### Y2C3N6 (C2/m): adjusting the biaxial strain in the (001) plane to obtain a set density

For Y2C3N6 (C2/m), the biaxial strain in the (001) plane was varied to bring the density to 3.50 g/cm³, within 0.01 g/cm³. Each run was an HSE06 calculation in the unnamed plane-wave code. Calculations could be done only for the settings -2.4, -1.2, 0, +1.2 and +2.4 %, and no values between or beyond these were available.

The first run, at +1.2 %, gave 3.46 g/cm³.

At this point the value was too low. From physics, stretching a crystal usually lowers its density. Following this, 0 % was run next and gave 3.53 g/cm³.

The search stopped with no setting inside the tolerance. Between the neighbouring settings 0 % and +1.2 % the result passed 3.50 g/cm³, but neither point was near enough. The closest was 0 %, which gave 3.53 g/cm³. Drawing a straight line between the two results gave roughly +0.5 % for the target.